The question was at which biaxial strain in the (001) plane the strain normal to the plane of NbVSe4 (Cmmm) reaches −1.544 %, within 0.200 %. I answered it with PBEsol calculations in VASP. For the setting itself, the options are limited to -2, -1, +1 and +2 %.

I started at −2 %, which gave 1.741 %.

With the current value too high, and given that a crystal that is stretched in a plane usually gets thinner across it, the sensible next step was +1 %. It produced −0.742 %.

A straight line through the last two runs reaches the target at about +2.0 %. The nearest setting available is +2 %, which gave −1.447 %.

The target is met at +2 %, with −1.447 %, and the search took three runs.

I have put every run mentioned above into the table below, listed in the order they were carried out.

```json
[
  {"strain (%)": -2, "normal strain (%)": 1.741},
  {"strain (%)": 1, "normal strain (%)": -0.742},
  {"strain (%)": 2, "normal strain (%)": -1.447}
]
```